This search looks for the biaxial strain in the (001) plane that gives TaNbN (Cm) a volume per atom of 13.773 Å³, within 0.020 Å³. All runs use MACE-MPA-0 in MACE 0.3.16. The choice is limited to -1.6, -0.8, 0, +0.8 and +1.6 %. Runs at other settings are not possible.

Starting point: 0 %. Result: 13.687 Å³.

The value so far is too low. It is known that stretching a crystal usually gives it more volume. So the next setting is +0.8 %. It gives 13.781 Å³.

This is within the tolerance. The search ends here.